# Tuning the birefringence of NaLiNb2O6 (R3) through the pressure

The aim of this part of the work was to locate the pressure for which the birefringence of NaLiNb2O6 (R3) equals -0.0448 within a tolerance of 0.0010. The calculations were carried out with PBEsol in Quantum ESPRESSO. Since runs are possible only at 0, 2, 4 and 8 GPa, the answer is restricted to these values.

Starting at 0 GPa, we obtain -0.0617. The opening run used an extreme setting and fell short of the target. This left settings on only one side to test, so 2 GPa was tried next and yielded -0.0519. Drawing a straight line through the last two points suggests that the target is reached at roughly 3.4 GPa. At the nearest available setting, 4 GPa, the calculation yields -0.0441. The result is thus within the tolerance, and the search concluded after three runs in total.